To find an electron affinity of 3.269 eV within 0.040 eV among 11 films with (11-20) faces that contain arsenic, the candidates are calculated one by one with HSE06 in VASP 6.6.1. Structural relaxation preceded these calculations and was performed with PBEsol.

Earlier calculations provide the band gap for all candidates. These values are collected below.

```
candidate            crystal structure                    film  band gap (eV)
B2SbAs(11-20)                      R3m                   7.1 Å          1.052
GaInAs2(11-20)                     R3m                   4.2 Å          2.278
CaCd2As2(11-20)                  P-3m1                   8.7 Å          1.069
Al5SbAs4(11-20)                    R3m                   4.1 Å          2.456
Al3Sb2As(11-20)                   P3m1                   6.4 Å          0.603
Ga2InSb2As(11-20)                 P3m1                   8.6 Å          1.355
Al2AsP(11-20)                      R3m                  13.8 Å          1.554
Ga4AsPN2(11-20)                      –   7 Å, P at the surface          1.349
In2SbAs(11-20)                    P3m1                   8.9 Å          1.572
In20As3P15N2(11-20)                  –  10 Å, N at the surface          1.474
Ga3SbAs2(11-20)                   P3m1                   8.2 Å          1.444
```

For films with (11-20) faces that contain arsenic, earlier results indicate that the band gap and the electron affinity mostly move in opposite directions: a larger band gap tends to accompany a smaller value of electron affinity. The choice of candidates follows this.

1. The search starts with In2SbAs(11-20), whose electron affinity comes out as 3.690 eV.
2. To bring the value down, the next candidate is GaInAs2(11-20), with a larger band gap of 2.278 eV. Its result is 3.289 eV.

With this result the search for a crystal matching 3.269 eV is complete.